## On the pressure required for a given lattice parameter a of Si3GeC2 (P3m1)

Which pressure brings the lattice parameter a of Si3GeC2 (P3m1) to 3.004 Å, within 0.002 Å? Calculations with rev-vdW-DF2 in VASP can answer this. It should be said that the calculations are restricted to 0, 2, 4 and 6 GPa.

At 2 GPa, the calculation gives 3.019 Å. Because pressure usually shortens the lattice parameters, and the current value is too high, the appropriate next step is 4 GPa. The run there gives 3.005 Å. The result is within the tolerance, which ends the search after two runs.